Among 13 crystals of two elements, the goal is a band gap of 2.92 eV, within 0.20 eV. Candidates are calculated individually with r2SCAN using Quantum ESPRESSO 7.5. The atomic positions and cell shapes were taken from a prior PBEsol relaxation.

The table below lists the mean atomic mass of each candidate, which is known in advance.

```
candidate,structure,mean atomic mass (u)
ZrS2,P2_1/c,51.78
CsF,rock salt,75.95
ZrO2,P4_2/nmc,41.07
ZnS,R3m,48.72
TaN,WC type,97.48
ScF3,ReO3 type,25.49
Rb2S,antifluorite,67.67
Al2Mo,I4/mmm,49.97
ZnCu,CsCl type,64.46
NiPt,R-3m,126.89
CuPt,R-3m,129.31
SiO2,P4_32_12,20.03
Ta2O5,Pbam,63.13
```

Among crystals of two elements, the earlier results show a trend: a higher mean atomic mass mostly comes with a smaller band gap. This tells us where to look.

Starting with ZnCu, the calculated band gap is 0.00 eV. Too low, so the next choice is ScF3, whose mean atomic mass is lower at 25.49 u. The result is 7.24 eV. From a straight line through the two most recent results, the target should sit at a mean atomic mass of about 48.74 u. The best match left is ZnS at 48.72 u, giving 2.78 eV. With this result the crystal counts as a match for 2.92 eV, and no further candidates need to be checked.